We want to find the thickness of a film with (10-10) faces that brings the mean nearest-neighbour distance of NbS (NiAs type) to 2.4335 Å, with a tolerance of 0.0010 Å, using PBEsol calculations in the unnamed code. Runs are available only at 8.5, 11.3, 14.1 and 16.9 Å, and no intermediate settings may be used.

At 16.9 Å, the starting point, the result is 2.4487 Å.

The value from the first run, made at an extreme setting, is too high. Because no setting lies further out on that side, the search must turn toward the others, and the next run, with 11.3 Å, gives 2.4331 Å. This falls within the tolerance, and with it the search ends after two runs in all.